Determination of the share of Al replaced by In at which Al2Ga2Sb3As (R3m) reaches a target lattice parameter c

Objective: find the share of Al replaced by In at which the lattice parameter c of Al2Ga2Sb3As (R3m) reaches 42.783 Å within 0.040 Å. Each run is a PBEsol calculation in the unnamed code. Runs are available only at the following settings: 0, 16.7, 66.7, 83.3 and 100 %.

The initial calculation at 66.7 % yields 42.647 Å.

Since the value falls short of the target and a single point gives no slope, a run at 16.7 % follows. Result: 41.927 Å.

A straight line through the last two runs reaches the target at about 76 %. The nearest available setting is 83.3 %, which gives 42.862 Å.

66.7 % and 83.3 % are neighbouring settings, and the target of 42.783 Å lies between their results. Neither result is within the tolerance. The closer one is obtained with 83.3 %: 42.862 Å. Linear interpolation between the two results reaches the target at about 77 %.